Which of 9 crystals that contain antimony has a band gap of 0.475 eV, within 0.020 eV? This is answered by calculating the band gap of one candidate at a time, with r2SCAN+D4 in VASP. Before these calculations, all structures were relaxed with a different method, r2SCAN. Each candidate's mean atomic mass was available from the start and is listed below.

```
candidate    structure  mean atomic mass (u)
Al7Sb3As4          R3m                 60.99
In6SbAsP4         C222                 84.12
Ga5Sb4P         P4/mmm                 86.66
Ga3SbAs2            Cm                 80.13
Ga2InSb2P        I-4m2                 88.13
GaInSb2            R3m                107.02
GaInSb2          P-4m2                107.02
Al3In5Sb5P3         Pm                 84.80
In6SbAsP4           Pm                 84.12
```

Within crystals that contain antimony, previous results show an opposite trend between the two properties: as the mean atomic mass increases, the band gap mostly decreases. The next candidate is chosen with this in mind.

1. The search starts with Al7Sb3As4, whose band gap turns out to be 0.961 eV.
2. Too high, so the next choice is In6SbAsP4 (C222), whose mean atomic mass is higher (84.12 u). The result is 0.467 eV.

This is the crystal that was looked for, found after two runs.